### Finding the biaxial strain in the (110) plane that gives MoB (I4_1/amd) a chosen mean nearest-neighbour distance

The task was to set the biaxial strain in the (110) plane so that MoB (I4_1/amd) had a mean nearest-neighbour distance of 2.0466 Å, within 0.0030 Å. Calculations with PET-OMAD-S in UPET 0.3.1 answered it. The answer had to come from runs at -3.6, -2.4, -1.2 and 0 %. Those were the only settings allowed.

The first run was at 0 %. It gave 2.0827 Å.

Stretching a crystal usually moves its atoms apart. The value so far was too high, so this fixed the side to search. We ran -2.4 % and obtained 2.0481 Å.

This lay within the tolerance of the target, so we stopped.